At which biaxial strain in the (0001) plane does the density of GaAs (wurtzite) reach 4.874 g/cm³, within 0.010 g/cm³? This is answered with GFN1-xTB calculations in tblite. Possible runs are restricted to the settings -1.5, -0.75, 0, +0.75 and +1.5 %.

Starting at 0 %, the value comes out as 4.991 g/cm³. Current value: too high. Because stretching a crystal usually lowers its density, the search moves toward +0.75 %. Result: 4.934 g/cm³. From the last two results, a straight line meets the target at roughly +1.54 %. The run at +1.5 %, the closest available, gives 4.878 g/cm³. The result falls within the tolerance. No further runs are needed.